Which biaxial strain in the (0001) plane brings ZnCdTe2 (P3m1) to the wanted in-plane stress

The question was at which biaxial strain in the (0001) plane the in-plane stress of ZnCdTe2 (P3m1) reaches 0.357 GPa, within 0.080 GPa. I answered it with PBE calculations in GPAW 26.7.0. Only -1, -0.5, +0.5 and +1 % are available as settings for these runs.

At −1 %, the first result was −0.782 GPa. With the current value too low, and given that more stretching needs more tensile stress, the sensible next step was +0.5 %. It produced 0.372 GPa. That was close enough, so the search ended after two runs.